**Screening crystals of two elements for a given electronic permittivity**

The aim is to find, among 8 crystals of two elements, one with an electronic permittivity of 5.3 to within 0.1. Each candidate is calculated in turn with revPBE in the unnamed code.

The table lists the band gap for each candidate, taken from earlier calculations.

```
candidate,structure,band gap (eV)
HfO2,Pbca,4.04
Ta2O5,Cmmm,2.23
HfO2,P4_2/nmc,4.72
CaSe,rock salt,2.23
HfO2,fluorite,3.79
CaTe,rock salt,1.71
MgTe,NiAs type,0.93
TiO2,P4_2/mnm,1.87
```

Earlier results for crystals of two elements show that those with a larger band gap mostly have a lower electronic permittivity. This guides the choice of candidates.

First, MgTe: the result is 8.8. To bring the value down, the next candidate has a larger band gap. This is HfO2 (Pbca) at 4.04 eV, giving 4.8. A linear estimate from the last two results gives a band gap of about 3.65 eV. The closest remaining candidate is HfO2 (fluorite), at 3.79 eV, which yields 5.3. The result is close enough to 5.3, and this crystal completes the search.